The task is to find which of 14 crystals that contain zinc has a density of 6.07 g/cm³, within 0.20 g/cm³. The density is calculated for one candidate at a time with PBEsol in VASP 6.6.1. For all candidates, the mean atomic mass is known beforehand:

```
candidate,structure,mean atomic mass (u)
Mg2ZnHgS4,I-42m,55.35
Mg4Zn3O7,R-3m,28.95
MgZn3O4,R-3m,35.56
ZnCd3Se4,Pmc2_1,89.81
ZnIn4CdSe8,C2,90.63
Zn2CdO3,Cmc2_1,48.53
MgZn3Hg2O6,C2,59.80
Zn2Hg3Se2S3,R3m,98.67
ZnNi3,Cu3Au type,60.36
Zn2GaAgS4,Aem2,54.57
ZnSO4,Pnma,26.91
ZnBeS2,P-4m2,34.63
Zn3CdHg2Te3Se3,P31m,110.79
Zn2GaInNi4,Pmmm,68.76
```

Earlier results for crystals that contain zinc show that those with a higher mean atomic mass mostly have a higher density. The search uses this to choose the next candidate. For ZnBeS2, the first candidate, the result is 3.46 g/cm³. To raise the result, the search moves to a higher mean atomic mass, choosing Zn2GaInNi4 (68.76 u). Its result is 9.14 g/cm³. The last two results define a straight line that meets the target at a mean atomic mass of about 50.31 u. The nearest remaining candidate, Zn2CdO3 at 48.53 u, yields 6.13 g/cm³. This crystal is the one that was looked for, and the search ends after three runs.